## A target density among crystals of space group P6/mmm that contain nitrogen

We searched 10 crystals of space group P6/mmm that contain nitrogen for one with a density of 2.9 g/cm³, within 0.2 g/cm³, computing the density of each candidate in turn with PBE in VASP 6.6.1. The candidates and their known mean atomic mass are as follows.

\begin{tabular}{lr}
\hline
candidate & mean atomic mass (u) \\
\hline
ScGa2N3 & 37.7 \\
Ta2GaN3 & 78.9 \\
NbAl2N3 & 31.5 \\
Nb5N & 79.8 \\
Cs3N & 103.2 \\
Mg3ZrN2 & 32.0 \\
Li3ZrN & 25.2 \\
MgSi3N & 24.5 \\
Mg5SnN2 & 33.5 \\
B2SbN & 39.3 \\
\hline
\end{tabular}

For crystals of space group P6/mmm that contain nitrogen, earlier results show a higher density mostly where the mean atomic mass is higher, so this trend guides the search. The search began with Ta2GaN3, with a result of 10.5 g/cm³. This is too high, so we turned to a crystal with a lower mean atomic mass: MgSi3N, whose mean atomic mass is 24.5 u, gives 2.4 g/cm³. Joining the last two results by a straight line suggests a mean atomic mass of roughly 27.9 u. The closest remaining candidate is Li3ZrN, at 25.2 u, which yields 2.9 g/cm³. With this the target of 2.9 g/cm³ is met within the tolerance, and this crystal is the answer.